# Screening crystals that contain yttrium for a target transverse speed of sound

The question is which of 13 crystals that contain yttrium reaches a transverse speed of sound of 5.6 km/s, with a tolerance of 0.1 km/s. Candidates are calculated individually with PET-OMAD-S in UPET.

Earlier calculations give the volume per atom for every candidate, as shown in the following table.

<table>
<tr><th>candidate</th><th>structure</th><th>volume per atom (Å³)</th></tr>
<tr><td>YNiSb</td><td>half-Heusler</td><td>20.55</td></tr>
<tr><td>YAl2GaN4</td><td>C2/m</td><td>10.12</td></tr>
<tr><td>YAlInN3</td><td>C2/m</td><td>11.95</td></tr>
<tr><td>YInN2</td><td>P2_1/m</td><td>13.48</td></tr>
<tr><td>YGa2N3</td><td>P-3m1</td><td>11.02</td></tr>
<tr><td>YAl4N5</td><td>I4/m</td><td>9.70</td></tr>
<tr><td>Y2SeS</td><td>P4/mmm</td><td>21.67</td></tr>
<tr><td>NaYSe2</td><td>R-3m</td><td>24.96</td></tr>
<tr><td>YAl2</td><td>cubic Laves</td><td>19.77</td></tr>
<tr><td>YAl2InN4</td><td>Cm</td><td>13.46</td></tr>
<tr><td>Lu3YNi4Sb4</td><td>P-43m</td><td>20.05</td></tr>
<tr><td>LuYPt2Sb2</td><td>P-4m2</td><td>22.85</td></tr>
<tr><td>YScSi2O7</td><td>C2</td><td>12.11</td></tr>
</table>

The candidates are crystals that contain yttrium. For such crystals that contain yttrium, earlier results link a larger volume per atom with a lower transverse speed of sound in most cases. The choice relies on this link.

YGa2N3 is calculated first and gives 3.4 km/s. Below target. Next is YAl4N5, chosen for its smaller volume per atom (9.70 Å³), with the result 5.6 km/s. This is within the tolerance. The search ends after two runs with this crystal.